Task: find the strain along [11-20] under uniaxial stress that brings the volume per atom of MgZnGe2O6 (R3) to 9.96 Å³ (tolerance 0.01 Å³). Method: PBEsol, program: VASP 6.6.1. The calculations are restricted to the settings -2.4, -1.2, 0, +1.2 and +2.4 %.

The first run, at 0 %, gives 9.86 Å³.

The current result is too low. It is known that stretching a crystal usually gives it more volume. The search therefore moves to +2.4 %, which yields 9.97 Å³.

The result lies within the tolerance, and the search stops here, after two runs.